# A screen of germanium-doped crystals by substitution energy

The runs below search 12 germanium-doped crystals for one whose substitution energy is 1.229 eV, allowing 0.100 eV either way. Each run covers one candidate and uses r2SCAN in VASP 6.6.1. The table below lists the distance to the site's neighbours of each candidate, taken from earlier calculations.

```
candidate   crystal structure                      defect  mean distance to neighbours (Å)
Zr6AlSn                  Pm-3  Ge-doped, cell of 32 atoms                           3.0883
Ir                        fcc  Ge-doped, cell of 27 atoms                           2.7161
YC2                    I4/mmm  Ge-doped, cell of 24 atoms                           1.8069
B2PN                      R3m  Ge-doped, cell of 28 atoms                           1.9578
Al4Sb2AsP                 R3m  Ge-doped, cell of 32 atoms                           2.5581
Si4SnC5                    Cm  Ge-doped, cell of 30 atoms                           1.9808
GaInTe2                I4/mcm  Ge-doped, cell of 32 atoms                           2.7032
In2AsP                    R3m  Ge-doped, cell of 28 atoms                           2.4876
ThAl2             cubic Laves  Ge-doped, cell of 24 atoms                           2.8862
Mg2InAgTe4              I-42m  Ge-doped, cell of 32 atoms                           2.7610
AlIn3P4                 P-43m  Ge-doped, cell of 32 atoms                           2.4533
Zr3Si3N8                   R3  Ge-doped, cell of 28 atoms                           2.3792
```

Within germanium-doped crystals, previous results show an opposite trend between the two properties: as the distance to the site's neighbours increases, the substitution energy mostly decreases. The next candidate is chosen with this in mind.

Ge-doped B2PN is calculated first, with a result of 2.809 eV.

That is above the target. The next candidate therefore has a larger distance to the site's neighbours: Ge-doped AlIn3P4, at 2.4533 Å, which gives 2.397 eV.

The last result is too high, so a crystal with a larger distance to the site's neighbours is next: Ge-doped GaInTe2, whose distance to the site's neighbours is 2.7032 Å. It gives 1.221 eV.

The search stops here, since this crystal is the one that was looked for.